The goal is a crystal with a band gap of 1.469 eV, within 0.030 eV, from among 10 crystals that contain germanium. Each candidate is computed separately using HSE06 in the unnamed plane-wave code. The structures used here are those obtained by relaxation with r2SCAN+rVV10. Known values of mean atomic mass for the candidates are listed below.

```
candidate   structure  mean atomic mass (u)
GeBiSbTe4         R3m                   131
Ge2Te            Cmcm                    91
Ge2As2Te5       P-3m1                   104
GeO            P4/nmm                    44
In2Ge2Te5       P-3m1                   113
Ge2Te3          P-31m                   106
Ga2GeSb2S7       P3m1                    57
MnGeTe3           R-3                   102
GeBi2Se4          R3m                   115
Sc2GeS4           R3m                    42
```

Earlier results for crystals that contain germanium show that those with a higher mean atomic mass mostly have a smaller band gap. This guides the choice.

The first candidate is GeBi2Se4. Its band gap comes out as 0.426 eV. A value below the target calls for a lower mean atomic mass. The choice is GeO, whose mean atomic mass is 44 u, and its result is 1.451 eV. This crystal is the one sought, and the search ends.